### Screening of crystals that contain nickel for a target maximum atomic spin moment

A maximum atomic spin moment of 0.46 μB, within 0.06 μB, is sought among 9 crystals that contain nickel. For this purpose, the candidates are calculated individually with VASP at the PBE level. The candidates are listed below together with their volume per atom, taken from earlier calculations.

```
candidate     structure  volume per atom (Å³)
TlNi2Sb          Cmc2_1                 17.39
Ni2Ag3Sn2          Pnma                 17.44
Ca3Ni2Pd2Bi8       Pbam                 25.77
Fe2NiOsB4            Pm                  8.58
SrGaNi2Au        P4/nmm                 18.81
Ni3Pt              C2/m                 12.26
MnNiC2O6            R-3                  9.85
Sc2Co2Ni           Cmce                 15.11
Al3Co2Ni          P-3m1                 11.84
```

Earlier results for crystals that contain nickel show that those with a larger volume per atom mostly have a smaller maximum atomic spin moment. This was used to guide the choice of candidates. For Ni2Ag3Sn2, the first candidate, the maximum atomic spin moment is calculated to be 0.00 μB. With the result below the target, Sc2Co2Ni is selected next for its smaller volume per atom of 15.11 Å³. This yields 0.61 μB. A linear estimate from the two most recent results points to a volume per atom of about 15.68 Å³. The nearest remaining candidate is TlNi2Sb, with 17.39 Å³, for which 0.00 μB is obtained. No further candidate was identified. On the basis of the calculated values and the rule applied throughout the search, a volume per atom between 15.11 Å³ and 17.39 Å³ would be required, and no untried crystal lies in this range. The closest value obtained was 0.61 μB, for Sc2Co2Ni.